Using VASP 6.6.1 with r2SCAN+D4, we search for the biaxial strain in its plane at which GaS (single layer) reaches a minimum direct gap of 3.5 eV, within 0.1 eV. Calculations are available only at the following settings: -1.2, 0, +1.2 and +2.4 %.

The first run, at 0 %, gives 3.1 eV. This is too low, and a single run does not show which way to go. So a second run is made at −1.2 %. It gives 3.5 eV. With this, the target of 3.5 eV is met within the tolerance, and the search is complete.